The question is which share of Bi replaced by Sb brings the electronic permittivity of BiBrO (P4/nmm) to 6.7 within 0.1. It is answered by runs with PBE+D3(BJ) in VASP. The available settings are limited to 0, 25, 50, 75 and 100 %.

The first run, at 25 %, gives 6.9. The result is too high, and one run cannot show the direction. So the next run is at 0 %, which gives 6.7. This meets the target of 6.7. The search took two runs.